The lattice parameter a of Si5Ge3 (Cm) as a function of pressure

Calculations with r2SCAN, done in VASP 6.6.1, are used to find the pressure at which the lattice parameter a of Si5Ge3 (Cm) comes to 14.232 Å, within a tolerance of 0.020 Å. For reference, the available settings are 0, 2, 4, 6 and 8 GPa, and no others.

A first run is made at 0 GPa. The result is 14.501 Å. So far the result is too high, and pressure usually shortens the lattice parameters. The search therefore continues with 2 GPa, and the value becomes 14.399 Å. A linear estimate from the last two runs puts the target near 5.3 GPa. The closest setting that can be used is 6 GPa, and it gives 14.223 Å. This falls within the tolerance, so the search is complete.